What biaxial strain in the (001) plane brings the minimum optical phonon frequency of NiSi2 (fluorite) to 291 cm⁻¹, within 1 cm⁻¹? This was settled by calculations with PBE, using GPAW 26.7.0. Only -1.2, 0, +1.2 and +2.4 % are available as settings for these runs.

First, a run at 0 % was made, giving 298 cm⁻¹.

Too high a value was obtained, and one run does not show which way to go. A second run at +1.2 % gave 291 cm⁻¹. This lies within the tolerance, and the search was stopped after two runs.